Among 12 films that contain silicon, one is sought with a work function of 4.57 eV, within 0.03 eV. Since each work function must be calculated with PBE in Quantum ESPRESSO, the candidates are taken one by one. The table below lists the mean nearest-neighbour distance of every candidate, taken from earlier calculations.

| candidate | crystal structure | film | mean nearest-neighbour distance (Å) |
|---|---|---|---|
| TaWSi4(100) | Cmmm | 4.6 Å | 2.5772 |
| HfCoSi(110) | half-Heusler | 8.2 Å | 2.3783 |
| ScNi2Si2(100) | I4/mmm | 7.6 Å | 2.3552 |
| TiSi2(010) | Fddd | 8.3 Å | 2.5151 |
| ScZr3Si4(100) | Imm2 | 9.5 Å | 2.5825 |
| WSiGe(110) | I4mm | 4.6 Å | 2.5396 |
| CoSi(001) | P2_13 | 6.7 Å | 2.3043 |
| W2Si2GeC(010) | – | 8 Å, C at the surface | 2.3049 |
| TaNiSi2(100) | Pmn2_1 | 6.1 Å | 2.3906 |
| LaScSi(100) | I4/mmm | 6.5 Å | 2.9177 |
| MnSi(001) | P2_13 | 4.5 Å | 2.3587 |
| NbWSi4(010) | Cmmm | 8.0 Å | 2.5480 |

Earlier results for films that contain silicon show that those with a larger mean nearest-neighbour distance mostly have a smaller work function. This guides the choice of the next candidate. We begin with WSiGe(110), which gives 4.50 eV. This is too low, so a crystal with a smaller mean nearest-neighbour distance is chosen next: TaNiSi2(100), with a mean nearest-neighbour distance of 2.3906 Å. It gives 4.45 eV. For TaNiSi2(100), the value moved away from the target, contrary to the rule of thumb. Evidently the mean nearest-neighbour distance does not decide the outcome alone, and the search goes on. Since the value lies below the target, ScNi2Si2(100) follows, with its smaller mean nearest-neighbour distance of 2.3552 Å. It yields 4.43 eV. Against expectation, the result for ScNi2Si2(100) is further from the target than before. Other factors besides the mean nearest-neighbour distance must play a role. We continue. Since the value lies below the target, CoSi(001) follows, with its smaller mean nearest-neighbour distance of 2.3043 Å. It yields 4.57 eV. After four runs, CoSi(001) is found to have 4.57 eV, which meets the target of 4.57 eV.